## The band gap of crystals that contain magnesium: a search for a wanted value

Among 11 crystals that contain magnesium, we look for one whose band gap is 3.33 eV, to within 0.10 eV. Each candidate is calculated separately with LDA, using GPAW. The crystal structures used here had been relaxed beforehand with PBEsol.

The table below lists the mean atomic mass of each candidate, which is already known.

```
candidate           structure  mean atomic mass (u)
Mg2Al3GaO8                 Cm                 23.38
MgCd2Te2Se               P3m1                 97.22
MgPbTeSe                  R3m                109.52
MgZn3Hg2S6                 Cm                 67.83
MgAg2GeTe4               Ama2                102.88
MgCdTe2                  P3m1                 97.98
LiMgF3       cubic perovskite                 17.65
MgZn2Cd3O6               P3m1                 49.02
MgCdTe2                 P-4m2                 97.98
Mg3ZnCd2Se6                Cm                 69.75
Mg3As2                  P-3m1                 44.55
```

Earlier results for crystals that contain magnesium show that those with a higher mean atomic mass mostly have a smaller band gap. We use this to guide the choice of candidates. The first candidate is MgCd2Te2Se, and its band gap comes out as 0.68 eV. The result is below the target. We therefore choose a candidate with a lower mean atomic mass, namely Mg3As2 at 44.55 u, and obtain 0.82 eV. This is too low, so we turn to a crystal with a lower mean atomic mass: LiMgF3, whose mean atomic mass is 17.65 u. It gives 5.74 eV. From a linear estimate based on the last two runs, the target should lie at a mean atomic mass near 30.83 u. The closest candidate left is Mg2Al3GaO8, with 23.38 u. Its result is 3.38 eV. With this, the target of 3.33 eV is met, and the search among the crystals ends.